Which of 12 crystals that contain zinc has a band gap of 2.39 eV, within 0.09 eV? Candidates are calculated one at a time with LDA in VASP 6.6.1. Structural relaxation had been carried out beforehand with PBE.

For all candidates the mean atomic mass is known in advance. The values are:

| candidate | mean atomic mass (u) |
|---|---|
| ZnSiN2 (P3m1) | 30.37 |
| HfZn2O4 (spinel) | 53.32 |
| Ba2ZnCdSe2O2 (Pm) | 80.30 |
| V3Zn8Pd (P4/mmm) | 65.19 |
| Mg3Zn3Al3GaO12 (Cm) | 27.81 |
| BaZnSeO (Pm) | 74.42 |
| Zn6InBi (R-3m) | 89.51 |
| Zn2Cd3HgSe6 (P3m1) | 95.20 |
| Lu2Zn3In3 (Pmm2) | 111.32 |
| Zn5TeSe3S (Imm2) | 72.35 |
| ZnSe (P6_3mc) | 72.18 |
| Zn2SiSnN4 (Pc) | 41.70 |

The choice was guided by earlier results for crystals that contain zinc, in which a higher mean atomic mass mostly comes with a smaller band gap.

The first calculation is for ZnSiN2 and gives 0.65 eV. Because the result is too low, Mg3Zn3Al3GaO12 is calculated next, as its mean atomic mass of 27.81 u is lower. It gives 2.36 eV. The result matches the target of 2.39 eV, so this is the crystal sought. The search took two runs.